Runs with PBE in CP2K determine at which strain along [001] under uniaxial stress the minimum direct gap of GeB12C2 (Cm) comes to 2.139 eV, within 0.040 eV. Structural relaxation preceded these calculations and was done with PBEsol. The available settings are limited to -2.4, -1.2, 0, +1.2 and +2.4 %.

The run at 0 % comes first and gives 2.341 eV. This lies above the target. To find the direction, a second run is made at -2.4 %, which gives 2.733 eV. A straight line through the last two runs reaches the target at about +1.2 %. The nearest available setting, +1.2 %, gives 2.165 eV. The result meets the target of 2.139 eV within tolerance, so the search stops here, after three runs.